The target is a mean nearest-neighbour distance of 2.6810 Å for Sn2Se3S (P-3m1), with an accepted deviation of 0.0010 Å. The required biaxial strain in the (0001) plane is found from a series of r2SCAN+D3(BJ) calculations in VASP. No setting other than -1, -0.5, 0, +0.5 and +1 % can be used in a run.

A first calculation at 0 % yields 2.6697 Å. So far the result is too low. It is known that stretching a crystal usually moves its atoms apart. The search is therefore moved to +0.5 %, and 2.6751 Å is obtained.

From a linear estimate based on the last two results, the target is expected near +1.05 %. The closest setting that can be used is +1 %, where 2.6805 Å is obtained. The target is met at +1 %, where the value is 2.6805 Å. The search required three runs.